Goal: find among 10 crystals that contain chlorine one with a band gap of 2.7 eV within 0.2 eV. Candidates are calculated one after another using HSE06 in VASP 6.6.1. The input structures had been relaxed with PBEsol first. The table lists the mean atomic mass of all candidates, known beforehand.

```
candidate     structure  mean atomic mass (u)
Cs2LiGaCl6        Fm-3m                 55.52
CsPbCl3             R3m                 89.29
CsMgCl3            R-3m                 52.71
Ba2PCl             R-3m                 85.27
Cs2VPbCl6         Fm-3m                 73.67
Na6S2ClO8F        Fm-3m                 21.36
Cs2SnPbBr5Cl       Amm2                102.67
KSr2AsCl2         P-6m2                 60.03
Cs2ClF           P4/mmm                 80.07
Rb6BrCl5           Cmmm                 64.16
```

The search relies on earlier results for crystals that contain chlorine. In these, the band gap is mostly smaller where the mean atomic mass is higher.

Cs2LiGaCl6 is calculated first. It gives 4.0 eV. The result is above the target. Rb6BrCl5 has a higher mean atomic mass (64.16 u) and is tried next. It gives 5.9 eV. Rb6BrCl5 went the wrong way. So the mean atomic mass alone does not decide the result. The search continues. Since the result exceeds the target, I choose Cs2SnPbBr5Cl, with a higher mean atomic mass of 102.67 u. It yields 1.3 eV. By a straight line through the last two points, the target lies at a mean atomic mass of about 90.95 u. The next pick is CsPbCl3 (89.29 u), which gives 2.7 eV. This is the crystal the search was for. The search ends.